The question was which of 16 films that contain carbon had an electron affinity of 1.87 eV, within 0.10 eV. The electron affinity was calculated for one candidate at a time with PBEsol in VASP 6.6.1. Values of band gap from earlier calculations were available for all candidates and are given below.

| candidate | crystal structure | film | band gap (eV) |
|---|---|---|---|
| B2CS(11-20) | R3m | 8.7 Å | 0.54 |
| TaSi3C4(11-20) | P3m1 | 6.3 Å | 0.43 |
| Si3Ge2C(11-20) | P3m1 | 3.6 Å | 0.53 |
| HfSiC2(11-20) | R3m | 9.9 Å | 0.77 |
| Si9C(100) | Imm2 | 3.7 Å | 0.74 |
| Rb4PdPtC4(010) | C2/m | 10.7 Å | 1.05 |
| Si2Ge5C(11-20) | P3m1 | 3.8 Å | 0.62 |
| MgCd2C3N6(010) | C2/m | 5.2 Å | 2.28 |
| Sr2Li2TeC(100) | Pmn2_1 | 8.2 Å | 0.28 |
| KCSN(010) | Pbcm | 13.1 Å | 4.07 |
| In2CS(11-20) | R3m | 3.8 Å | 1.06 |
| BaCO3(100) | C2/m | 10.1 Å | 3.86 |
| SiGe5C2(11-20) | P3m1 | 7.2 Å | 0.33 |
| ScAlTeC(11-20) | R3m | 11.4 Å | 0.55 |
| Li2CO3(001) | C2/c | 11.2 Å | 5.06 |
| K4SeC4S3N4(010) | – | 13 Å, Se at the surface | 3.96 |

For films that contain carbon, earlier results indicated that the electron affinity was mostly smaller where the band gap was larger. This rule guided the search. For the first candidate, In2CS(11-20), the result was 4.17 eV. To bring the value down, K4SeC4S3N4(010) was calculated next, its band gap being 3.96 eV and thus larger. The result was 1.95 eV. With this result the crystal sought was found, and no further candidates were calculated.